### Finding the biaxial strain in the (0001) plane for a target maximum zone-centre phonon frequency without LO shift in MgCO3 (R-3c)

The question is at which biaxial strain in the (0001) plane the maximum zone-centre phonon frequency without LO shift of MgCO3 (R-3c) reaches 1437.4 cm⁻¹, within 2.0 cm⁻¹. Calculations with PET-MAD-S 1.6 in UPET answer it. The only settings that can be computed are 0, +1, +2 and +3 %.

The first setting tried is +3 %. The calculation gives 1415.1 cm⁻¹. The first run was made at a setting at one end of the range, and its value was too low, so only settings on one side remain. The next run therefore uses +1 %, which gives 1431.8 cm⁻¹.

By a linear estimate, the target lies at about +0.3 %. We take the nearest available setting, 0 %. The result is 1440.9 cm⁻¹. Settings 0 % and +1 % sit next to each other in the range. Their results bracket the target of 1437.4 cm⁻¹. Yet both are outside the tolerance. We report 0 % as the closest, with 1440.9 cm⁻¹. A linear estimate between them gives about +0.4 %.